Calculations with PBEsol+D3(BJ) in GPAW 26.7.0 are made one candidate at a time to find which of 12 crystals of two elements has a density of 14.4 g/cm³, within 0.4 g/cm³. The candidates and their known mean atomic mass are as follows.

| candidate | mean atomic mass (u) |
|---|---|
| TiPt3 (Cu3Au type) | 158.3 |
| SnS2 (CdI2 type) | 60.9 |
| SiC (wurtzite) | 20.0 |
| TaC (rock salt) | 96.5 |
| Cu3Pd (Cu3Au type) | 74.3 |
| HfS2 (CdI2 type) | 80.9 |
| Ti3Nb (Cu3Au type) | 59.1 |
| TaN (WC type) | 97.5 |
| HfN (NiAs type) | 96.2 |
| PtSn2 (fluorite) | 144.2 |
| TiO (Pm-3m) | 31.9 |
| Ti3Ta (Fm-3m) | 81.1 |

In earlier results for crystals of two elements, the density is mostly higher when the mean atomic mass is higher. This relation is used to select the next candidate. The search starts with SiC, which gives 3.3 g/cm³. The value lies below the target, so TaN, whose mean atomic mass is higher at 97.5 u, is calculated next. It gives 15.5 g/cm³. A linear estimate based on the last two results points to a mean atomic mass of about 90.5 u, and HfN, the nearest remaining candidate at 96.2 u, yields 14.2 g/cm³. The search ends here, since this crystal meets the target within the tolerance.